Question: which of 9 crystals that contain silicon has a shear modulus of 18 GPa, within 3 GPa? We calculate the shear modulus with rigid-ion Morse in LAMMPS 22 Jul 2025, one candidate at a time. Here is the mean nearest-neighbour distance of each candidate, known from earlier calculations:

| candidate | structure | mean nearest-neighbour distance (Å) |
|---|---|---|
| Zn2SiO4 | Pbam | 1.86 |
| SnSiO4 | I-4m2 | 1.84 |
| SiO2 | C2 | 1.60 |
| TiSiSn2O8 | P-1 | 1.90 |
| SiGe2SnO8 | P2 | 1.79 |
| Li4MgZnSiGeO8 | Pm | 1.78 |
| ZnSiO3 | C2/m | 1.79 |
| MgZn3Si2Sn2O12 | R3 | 1.89 |
| Ca4Ti2SiGeO12 | I4/mmm | 2.01 |

Earlier results for crystals that contain silicon show that those with a larger mean nearest-neighbour distance mostly have a higher shear modulus. That guides the choice here. First candidate: TiSiSn2O8. Its shear modulus comes out at 124 GPa. Above target. Next is SiO2, with a smaller mean nearest-neighbour distance of 1.60 Å. Result: 19 GPa. That settles it. This crystal is the one looked for.